To find which of 12 crystals of two elements reaches a density of 7.0 g/cm³ within 0.4 g/cm³, the candidates are calculated one after another with UPET at the PET-OMat-S level.

Listed below is the known mean atomic mass of each candidate crystal.

```
candidate    structure  mean atomic mass (u)
In2Au3           P-3m1                 164.1
CaGa2             Imma                  59.8
LaCl3            Fm-3m                  61.3
FeW               Cmmm                 119.8
In2B              Pnnm                  80.1
Cu3Pt2        P6_3/mmc                 116.2
Si7C                Cm                  26.1
Si5Ge3            Cmm2                  44.8
ZrGa2             Cmmm                  76.9
InAu3             Pmmn                 176.4
TaP             I4_1md                 106.0
TaRu2      cubic Laves                 127.7
```

Earlier results for crystals of two elements show that those with a higher mean atomic mass mostly have a higher density, and this trend guided the choice of candidates. The first candidate is CaGa2, whose density comes out as 4.6 g/cm³. The value lies below the target, which points to a candidate whose mean atomic mass is higher. For In2B, with 80.1 u, the result is 6.8 g/cm³. This crystal is therefore the one that was sought, and the search ended there.